Selecting from films with (010) faces that contain antimony by electron affinity

The question here is which of 10 films with (010) faces that contain antimony has an electron affinity of 2.3 eV, within 0.1 eV. The electron affinity is calculated for one candidate at a time with LDA in GPAW.

The following table gives the band gap of the candidates, taken from calculations made earlier.

| candidate | crystal structure | film | band gap (eV) |
|---|---|---|---|
| Sb4Te3Se3(010) | Cm | 6.2 Å | 0.281 |
| Al3Sb2As(010) | Imm2 | 12.7 Å | 0.611 |
| ZnCdSb3I(010) | Cc | 5.0 Å | 0.820 |
| SrLiSb(010) | Pnma | 9.5 Å | 1.014 |
| Bi3SbTe5Se(010) | Cm | 4.3 Å | 0.976 |
| Bi3SbTe4S2(010) | Cm | 6.3 Å | 0.576 |
| Ge2Sb2Se5(010) | Cm | 5.6 Å | 0.855 |
| CdSb(010) | Pbca | 12.2 Å | 0.343 |
| LiSbSe2(010) | Cm | 5.6 Å | 0.229 |
| BiSb3Te4S2(010) | Cm | 8.3 Å | 0.828 |

In earlier results for films with (010) faces that contain antimony, crystals whose band gap is larger mostly have an electron affinity that is smaller, which serves as a guide for the selection.

Beginning with LiSbSe2(010), the workflow obtains an electron affinity of 4.6 eV. Since the result lies above the target, a crystal with a larger band gap is taken next: SrLiSb(010), at 1.014 eV, which gives 2.3 eV. This crystal satisfies the target within the tolerance, which ends the search after two runs.